We calculate the ionisation energy of 8 films that contain aluminium one by one with PBE+D4 in VASP until one reaches 5.363 eV within 0.040 eV. For the structures, we rely on a prior relaxation with PBEsol. The following table shows the band gap of each candidate, taken from earlier calculations.

| candidate | crystal structure | film | band gap (eV) |
|---|---|---|---|
| SrAl2Si2(11-20) | P-3m1 | 8.4 Å | 0.430 |
| AlN(110) | rock salt | 11.5 Å | 1.175 |
| Al2GaP2N(11-20) | P3m1 | 5.5 Å | 0.674 |
| AlBBiAs(11-20) | R3m | 7.9 Å | 0.445 |
| CaAl2Si2(11-20) | P-3m1 | 4.1 Å | 0.721 |
| BaAl2Te4(100) | I422 | 12.7 Å | 1.820 |
| Al2O3(001) | C2/m | 10.9 Å | 2.825 |
| Al2Ga5N7(110) | – | 11 Å, Al at the surface | 1.661 |

Earlier results for films that contain aluminium show that those with a larger band gap mostly have a higher ionisation energy. This guides the choice of candidates. The first candidate is AlBBiAs(11-20), and its ionisation energy comes out as 4.616 eV. We continue with AlN(110), whose band gap is larger at 1.175 eV, because the last result is too low. This yields 4.530 eV. The result for AlN(110) moves away from the target, against the rule of thumb, so the band gap does not decide the matter on its own. We continue with BaAl2Te4(100), whose band gap is larger at 1.820 eV, because the last result is too low. This yields 5.384 eV. The result matches the target within the tolerance, which identifies this crystal as the one sought.